The task is to identify, among 10 crystals that contain oxygen, a crystal whose elastic constant C12 equals 27.68 GPa within 2.00 GPa. Calculations are performed with HSE06 in the unnamed plane-wave code for one candidate at a time. For each candidate, the volume per atom is already known from previous calculations, as the table shows.

| candidate | structure | volume per atom (Å³) |
|---|---|---|
| Rb2KTaNb2O9 | P3m1 | 13.30 |
| Ca6SiGeO2 | P4/mmm | 20.89 |
| YCuO2 | R-3m | 15.33 |
| SrO | NiAs type | 16.86 |
| BaO | NiAs type | 20.42 |
| LuSiO | R-3m | 16.35 |
| BaCa3Sb2O | I4mm | 28.54 |
| Ca2AuBrO2 | R-3m | 20.00 |
| InIrO4 | I4_1md | 11.63 |
| ScAuO2 | R-3m | 13.82 |

In earlier results for crystals that contain oxygen, those with a larger volume per atom have mostly shown a lower elastic constant C12, and the selection of candidates relies on this.

The calculation for LuSiO, the first candidate, yields 84.53 GPa. To bring the value down toward the target, a crystal with a larger volume per atom is chosen next: BaCa3Sb2O, at 28.54 Å³, which gives 29.09 GPa. That agrees with the target of 27.68 GPa closely enough, so this is the crystal in question, and the search stops.